Tuning the minimum direct gap of Ba2ZnHgO4 (P2) by biaxial strain in the (100) plane

Task: find the biaxial strain in the (100) plane at which the minimum direct gap of Ba2ZnHgO4 (P2) reaches 1.60 eV, within 0.01 eV. Calculations with PBE in VASP. Runs are available only at 0, +1.5, +3 and +4.5 %.

First run at 0 % gives 1.71 eV. Result of the first run is above the target. That run already sat at the limit of the range, so the search can only move one way. +1.5 % gives 1.65 eV.

From a linear fit to the last two runs, target near +2.7 %. Closest setting +3 % gives 1.60 eV. This is within the tolerance around the target of 1.60 eV, so the search ends here after three runs.